This section describes a search for the pressure at which the calculated lattice parameter b of Sr2CrN3 (P-1) equals 5.8182 Å within 0.0090 Å. All runs used PBEsol as implemented in VASP. Runs are available at 0, 3, 6 and 12 GPa and at no other settings.

Starting at 0 GPa, we obtain 5.9166 Å. The current value is too high. As pressure usually shortens the lattice parameters, the appropriate next setting is 3 GPa, and this yields 5.8601 Å. A linear estimate based on the last two points places the target near 5.2 GPa. We therefore ran at 6 GPa, the closest setting available, and obtained 5.8120 Å. With the target of 5.8182 Å now matched within the tolerance, the search ends after three runs.

The following table gives every run mentioned above, in the sequence in which the runs were carried out.

| pressure (GPa) | b (Å) |
|---|---|
| 0 | 5.9166 |
| 3 | 5.8601 |
| 6 | 5.8120 |